The task is to determine the share of Mg replaced by Zn that brings the lattice parameter c of MgI2 (CdI2 type) to 6.8473 Å within 0.0050 Å. All runs use rev-vdW-DF2 in VASP 6.6.1. Calculations can be carried out for 0, 25, 50, 75 and 100 % only, and at no other setting.

The first run, at 50 %, gives 6.7931 Å.

Since the result falls short of the target and a single point gives no direction, a probe at 100 % follows. It returns 6.7440 Å.

Reversing direction, the run at 0 % gives 6.8458 Å.

This satisfies the tolerance, so no further runs are needed. Total: three runs.